CsCl (rock salt): the thickness of a film with (001) faces is sought at which the minimum direct gap equals 5.800 eV within 0.020 eV. Runs use HSE06 in Quantum ESPRESSO. Structures: relaxed with PBEsol prior to these calculations. The available settings are limited to 3.4, 6.9, 10.3 and 13.8 Å.

First run, at 13.8 Å: 5.871 eV. Run one sat at the edge of the available settings and came out too high. With one side left to search, 6.9 Å is next. Result: 5.797 eV. The result lies within tolerance. Total: two runs.